### Finding the pressure that gives BAs (zinc blende) the wanted volume per atom

Goal: find the pressure at which BAs (zinc blende) has a volume per atom of 13.63 Å³, give or take 0.04 Å³. Method: PBEsol in GPAW. Calculations were possible at 0, 2.5, 5 and 10 GPa, and at no other settings.

At 2.5 GPa the result is 13.37 Å³. The value so far is too low. Since pressure lowers the volume per atom, the next run goes to 0 GPa, which gives 13.60 Å³. Good enough. The search ends here, after two runs in total.